The question is which of 11 crystals that contain strontium has a mean nearest-neighbour distance of 2.90 Å, within 0.03 Å. I answer it by calculating the candidates one after another with MS2 in VASP. The candidates are listed below with their known values of mean atomic mass.

```
candidate                  mean atomic mass (u)
SrCl2 (fluorite)                             53
SrAg5 (P6/mmm)                              104
SrHf2SnO6 (P4/mmm)                           66
Sr2HfTiO6 (P4/mmm)                           50
SrIr2 (cubic Laves)                         157
Sr2VAlO6 (Fm-3m)                             35
SrGeO3 (cubic perovskite)                    42
SrCaHf2O6 (P4/mmm)                           58
Sr2ZrHfO6 (C2/m)                             54
Sr2TaAlO6 (Fm-3m)                            48
SrAu5 (P6/mmm)                              179
```

Earlier results for crystals that contain strontium show that those with a higher mean atomic mass mostly have a larger mean nearest-neighbour distance, and I used this to guide my choice. The first calculation, for SrCaHf2O6, gives 2.21 Å. The value is below the target. I therefore chose SrIr2, with its higher mean atomic mass of 157 u, and got 2.86 Å. From a linear estimate over the last two runs, the mean atomic mass should be about 163 u. The closest remaining candidate is SrAu5 at 179 u, which gives 2.87 Å. This crystal meets the target of 2.90 Å, and I stopped the search here.